We want the density of K3TeH (Pm-3m) at 2.8 g/cm³, within 0.1 g/cm³, and need the share of K replaced by Cs that gets us there. Method: PBEsol, program: GPAW 26.7.0. The available settings are limited to 0, 33.3, 66.7, 83.3 and 100 %, and the answer must be sought among these.

We started at 100 % and got 4.5 g/cm³. Since the first run already used an extreme setting and its value was too high, the search can only move one way. 66.7 % is next and gives 4.0 g/cm³. Good direction, too small a step. Going further to 33.3 % gives 3.4 g/cm³. Right direction, not far enough yet. Next is 0 %: 2.8 g/cm³. Close enough to 2.8 g/cm³, so we're done.